We want to find the biaxial strain in the (100) plane at which FeCoPt (C2/m) has a volume per atom of 13.440 Å³, within 0.030 Å³. The runs are done with MACE-MPA-0, using MACE 0.3.16. We should keep in mind that runs can only be made at the following settings: 0, +1, +2 and +3 %.

Starting at +2 %, we find 13.541 Å³. The value so far is too high. Since stretching a crystal usually gives it more volume, the next setting should lie on the side this indicates, and so we take 0 %, which gives 13.241 Å³. The straight line through the two most recent results crosses the target close to +1.3 %. So we run at +1 %, the nearest setting, and get 13.385 Å³. No setting delivers a result within the tolerance. The target of 13.440 Å³ is bracketed by the adjacent settings +1 % and +2 %, but neither one is close enough. We therefore report +1 %, with 13.385 Å³, as the nearest, and note that a linear estimate puts the target at about +1.4 %.